Our goal is a density of states near the Fermi level of 1.35 states/eV per atom for TiAl (WC type), within 0.01 states/eV per atom, and the setting we can change is the biaxial strain in the (0001) plane. We find it by running PBE calculations in FLEUR MaX-R8.1. It helps to know from the start that runs are possible only at 0, +1, +2 and +3 % and at no setting in between.

We begin at 0 %. This first run gives 1.28 states/eV per atom.

A value that is too low at an extreme setting narrows the search a good deal: only the settings on one side are left. Following this, we move on to +2 %. The calculation gives 1.36 states/eV per atom. This is close enough to the target of 1.35 states/eV per atom, so the search ends after two runs.